This search seeks the biaxial strain in the (100) plane for which GeSe (Pnma) has a band gap of 0.48 eV, with a tolerance of 0.02 eV. Each run is a rev-vdW-DF2 calculation performed in VASP. Calculations are available only at the following settings: -2.4, -1.6, -0.8 and 0 %.

Starting at 0 %, one obtains 0.63 eV.

The first run lay at the limit of the available settings, and its value is too high. Of the settings left, -1.6 % is taken next. The result is 0.30 eV.

Drawing a straight line through the two most recent points, one expects the target at roughly -0.73 %. The run at -0.8 %, the nearest available setting, gives 0.48 eV.

With this result inside the tolerance, the search is complete after three runs.